This record addresses the following question: which of 10 crystals that contain germanium has a minimum direct gap of 4.307 eV, within 0.200 eV? The minimum direct gap is calculated for one candidate at a time with HSE06@PBE in GPAW. Structural relaxation was carried out separately, with r2SCAN, before the properties were computed. For every candidate, the mean atomic mass is available in advance, as shown here.

```
candidate,structure,mean atomic mass (u)
Ge8Te3Se2S3,C2/m,76
K2GeSnCl6,Pm,48
Si3GeO8,P-4m2,24
Si3GeO8,C2,24
Ca2GeO4,Pbam,31
ZrHfSiGeO8,P-1,42
Al2Ge2O7,C2/c,28
SiGe4,C2/m,64
SiGeO4,Cmmm,27
SrGe2O5,P-1,39
```

For crystals that contain germanium, earlier results indicate that mean atomic mass and minimum direct gap mostly move in opposite directions. Candidates with a higher mean atomic mass are therefore expected to have a smaller minimum direct gap.

1. The first candidate is Si3GeO8 (C2), with a minimum direct gap of 6.832 eV.
2. To bring the result down, a crystal with a higher mean atomic mass is chosen, namely K2GeSnCl6 at 48 u, and it yields 3.954 eV.
3. A straight line through the last two results puts the target at a mean atomic mass of about 45 u. Of the remaining candidates, ZrHfSiGeO8 comes nearest (42 u) and gives 3.322 eV.
4. The result for ZrHfSiGeO8 moved away from the target, contrary to the rule of thumb. The mean atomic mass therefore does not determine the outcome alone. Since the result is below target, Ca2GeO4 is chosen for its lower mean atomic mass of 31 u. It gives 4.664 eV.
5. The straight line through the two most recent results reaches the target at a mean atomic mass of about 34 u. SrGe2O5, whose mean atomic mass of 39 u is nearest, yields 4.266 eV.

The result is close enough to 4.307 eV, so this is the crystal that was looked for. The search took five runs.